Calculations with r2SCAN in VASP 6.6.1 are made one candidate at a time, to find which of 14 crystals that contain copper has a mean nearest-neighbour distance of 1.4891 Å, within 0.0500 Å.

The mean atomic mass of every candidate is already known and is listed below.

```
candidate   structure  mean atomic mass (u)
ZrZnCu2Se4      I-42m                    75
Ti3Cu4         I4/mmm                    57
Sc2CuAu        P4/mmm                    88
CuSeCN         P6_3mc                    42
CuAgHgSiS4        I-4                    66
MgCu2Ge       Heusler                    56
In4Cu4SeS7       Imm2                    64
CuBi2O6      P4_2/mnm                    64
InCuGeSe4         I-4                    81
InCuO2       P6_3/mmc                    53
CuSnO2         P2_1/m                    54
LaCu2Ge2       I4/mmm                    82
LaCuPt4          Cmmm                   164
CuCNO          P6_3mc                    26
```

Previous results offer a hint for crystals that contain copper: where the mean atomic mass is higher, the mean nearest-neighbour distance is mostly larger too.

A calculation for ZrZnCu2Se4 opens the search and yields 2.4468 Å. Since the value is above the target, CuCNO follows, its mean atomic mass of 26 u being lower. It returns 1.3499 Å. A straight line through the last two results puts the target at a mean atomic mass of about 32 u. Of the candidates left, CuSeCN comes nearest (42 u), and it gives 1.5105 Å. This crystal fits, and the search ends here.